This search covered 10 films that contain sulfur and sought an electron affinity of 3.694 eV, within 0.030 eV. Each candidate was calculated individually with LDA using CP2K. The geometries were taken from an earlier relaxation with r2SCAN.

Earlier calculations had provided the band gap for every candidate, as summarised in the following table.

| candidate | crystal structure | film | band gap (eV) |
|---|---|---|---|
| Zn2CdS3(110) | Cmc2_1 | 11.7 Å | 1.929 |
| Pb5Se2S3(11-20) | R-3m | 8.5 Å | 1.070 |
| CuInS2(110) | I-42d | 3.9 Å | 1.450 |
| La2SO2(10-11) | P-3m1 | 6.2 Å | 3.017 |
| ZnS(11-20) | R3m | 7.6 Å | 2.494 |
| In3BiS6(010) | P2_1/m | 5.8 Å | 0.527 |
| MnZnS2(11-20) | P3m1 | 5.8 Å | 0.637 |
| Na3SbS4(001) | I-43m | 14.2 Å | 1.873 |
| ZnCd2Se2S(100) | I-4m2 | 8.4 Å | 1.413 |
| Sn2Pb3Se4S(11-20) | R3m | 8.5 Å | 0.874 |

Among films that contain sulfur, a larger band gap had mostly gone with a smaller electron affinity in earlier results, and this was used to select the next candidate. For In3BiS6(010), calculated first, the electron affinity came out as 5.088 eV. As the result was too high, Na3SbS4(001) followed, with a larger band gap of 1.873 eV. It gave 4.321 eV. A linear estimate from the last two results indicated a band gap of about 2.973 eV. The nearest remaining candidate, La2SO2(10-11) (3.017 eV), yielded 1.986 eV. A linear estimate based on the last two results gave a band gap of about 2.180 eV. The candidate Zn2CdS3(110), with 1.929 eV, was closest and resulted in 4.167 eV. To lower the result, we selected ZnS(11-20), whose band gap of 2.494 eV was larger, and obtained 3.693 eV. The result met the target of 3.694 eV within the tolerance, and this crystal was taken as the one sought.